This section determines the biaxial strain in the (10-10) plane at which the mean nearest-neighbour distance of Si5GeC6 (P31m) reaches 1.880 Å, within 0.001 Å, using LDA calculations in CP2K. Runs can be carried out at -0.5, 0, +0.5 and +1 %, and at no other setting.

At 0 %, the initial run gives 1.874 Å. The value obtained so far is too low. Since stretching a crystal usually moves its atoms apart, the next run uses +0.5 %, which gives 1.877 Å. The last two runs, joined by a straight line, point to roughly +1.00 %. At +1 %, the closest setting that can be used, the result is 1.880 Å. This satisfies the tolerance, which concludes the search.